Searching crystals that contain oxygen for a target band gap

The target is a band gap of 2.03 eV, within 0.20 eV. The candidates are 13 crystals that contain oxygen. Each is calculated in turn with WC in PySCF. The geometry of each crystal was first relaxed with PBEsol.

The mean atomic mass is known for all candidates. The table gives it.

\begin{tabular}{lrr}
\hline
candidate & structure & mean atomic mass (u) \\
\hline
KSrCO3F & P-6m2 & 29 \\
Gd2O3 & P-3m1 & 72 \\
Si2GeO6 & C222 & 25 \\
SiO2 & rutile & 20 \\
TiO2 & fluorite & 27 \\
SiO2 & P3\_221 & 20 \\
LuScO3 & P3m1 & 54 \\
La2ScAlO6 & P4/mmm & 45 \\
LuGaO3 & P3m1 & 59 \\
NbBiO4 & Cmmm & 61 \\
LaNbO4 & Cmmm & 49 \\
Ba2TaSnO6 & P4/mmm & 67 \\
La8Te3SO8 & P4/mmm & 83 \\
\hline
\end{tabular}

Earlier results for crystals that contain oxygen show a pattern. Those with a higher mean atomic mass mostly have a smaller band gap. This guides the choice. Si2GeO6 is calculated first. Its band gap is 4.83 eV. The result lies above the target. So we move to a higher mean atomic mass. LuGaO3, with 59 u, gives 0.97 eV. Draw a straight line through the last two points. It meets the target near a mean atomic mass of 50 u. LaNbO4 is closest, at 49 u, and yields 1.90 eV. That is the crystal we wanted. The search took three runs.